Calculations with Buckingham in LAMMPS are used to determine the biaxial strain in the (001) plane at which TiO2 (P4_2/mnm) attains a minimum optical phonon frequency of 103 cm⁻¹, to within 4 cm⁻¹. Only the settings -3, -2, -1 and 0 % are open to calculation, which means that the value in question has to be located within this fixed set.

At 0 %, the starting point, the result is 144 cm⁻¹.

The search began at an end of the available settings, where the result proved too high. With every remaining option on the opposite side, the natural next step was -2 %, and it produced 103 cm⁻¹. The value is within the tolerance, so the search stops at this point.